**Finding the share of In replaced by Al that gives InAs (zinc blende) the wanted volume per atom**

Target for InAs (zinc blende): a volume per atom of 25.0 Å³, within 0.3 Å³. I change the share of In replaced by Al and calculate each setting with PBE in GPAW 26.7.0. Runs are possible at 0, 25, 50, 75 and 100 % and at no other setting.

I started at 50 % and got 26.3 Å³.

Above target. One run is not enough to choose a direction, so next is 75 %, giving 24.9 Å³. Close enough to 25.0 Å³. Search done.